# Screening films that contain calcium by density of states near the Fermi level

Among 14 films that contain calcium, which has a density of states near the Fermi level of 0.63 states/eV per atom? We accept a deviation of 0.03 states/eV per atom. The density of states near the Fermi level comes from r2SCAN calculations in the unnamed code, one candidate at a time. Each candidate's mean nearest-neighbour distance, taken from earlier calculations:

```
candidate           crystal structure                     film  mean nearest-neighbour distance (Å)
CaZnNiP2(100)                   I-4m2                    3.9 Å                               2.3633
CaLi2(10-10)                 P6_3/mmc                   10.6 Å                               3.2193
CaGa2(10-10)                 P6_3/mmc                   15.3 Å                               2.7879
Ca2CuO3(100)                     Immm                    6.5 Å                               1.9940
Ca5Co6Ni4Si10(100)                  –  10 Å, Ni at the surface                               2.3735
BaCa5(010)                       C2/m                   12.0 Å                               3.9592
CaCu2O3(100)                     Pmmn                    6.1 Å                               1.9128
CaRu4Sn6(001)                   I-42m                    9.8 Å                               2.6688
CaCo2Si2(100)                  I4/mmm                    9.6 Å                               2.3764
CaGaPt(010)                      Pnma                    8.8 Å                               2.6567
Ba6Ca4Pd5O15(100)                   –  10 Å, Ca at the surface                               2.1885
CaSb2(010)                     P2_1/m                    4.3 Å                               2.9533
Ca5Zn4Co6Si10(100)                  –  10 Å, Zn at the surface                               2.4312
CaRuO3(100)                      Pnma                   11.1 Å                               2.0160
```

In films that contain calcium, a larger mean nearest-neighbour distance tends to come with a higher density of states near the Fermi level. Earlier results show this, and it steers the next pick.

CaSb2(010) is tried first. Its density of states near the Fermi level is 0.96 states/eV per atom. The result exceeds the target, so a smaller mean nearest-neighbour distance is needed. CaZnNiP2(100) has 2.3633 Å and gives 0.65 states/eV per atom. This is the crystal we looked for.